Data for selenium-doped crystals that contain sulfur: locating a given change in volume per atom

Which of 15 selenium-doped crystals that contain sulfur has a change in volume per atom of 0.79 %, within 0.03 %? To answer this, the change in volume per atom is calculated for one candidate at a time with PBEsol in GPAW. Earlier calculations provide the distance to the site's neighbours of every candidate, as listed in the following table.

| candidate | crystal structure | defect | mean distance to neighbours (Å) |
|---|---|---|---|
| Pb2TeS | R-3m | Se-doped, cell of 28 atoms | 3.0513 |
| SnS2 | Fd-3m | Se-doped, cell of 24 atoms | 2.6841 |
| CuCSN | P6_3mc | Se-doped, cell of 32 atoms | 1.7089 |
| K2TiCuS4 | P-6m2 | Se-doped, cell of 32 atoms | 2.4670 |
| KHS | Pmc2_1 | Se-doped, cell of 24 atoms | 1.4872 |
| LaCuSO | P4/nmm | Se-doped, cell of 32 atoms | 2.5051 |
| CdS | zinc blende | Se-doped, cell of 32 atoms | 2.6119 |
| MgIn2S4 | spinel | Se-doped, cell of 28 atoms | 2.6632 |
| PbSnS2 | R-3m | Se-doped, cell of 28 atoms | 2.9689 |
| Zr2CS | P6_3/mmc | Se-doped, cell of 32 atoms | 2.7020 |
| ZrSn3S8 | R-3m | Se-doped, cell of 24 atoms | 2.6718 |
| Sn2TeS | R-3m | Se-doped, cell of 28 atoms | 2.9639 |
| CuS2 | Pa-3 | Se-doped, cell of 24 atoms | 2.1854 |
| Cu3TeS3Cl | R3m | Se-doped, cell of 32 atoms | 2.3662 |
| ZnHgS2 | Cm | Se-doped, cell of 36 atoms | 2.5163 |

In earlier results for selenium-doped crystals that contain sulfur, a smaller change in volume per atom was mostly found where the distance to the site's neighbours was larger. This relation, limited to selenium-doped crystals that contain sulfur, is used to select candidates.

The first candidate is Se-doped ZrSn3S8, with a change in volume per atom of 0.93 %.

The value is too high. A crystal with a larger distance to the site's neighbours is taken next, Se-doped Sn2TeS (2.9639 Å), and gives 0.77 %.

Being within the tolerance, this crystal satisfies the search, and no further candidates are examined.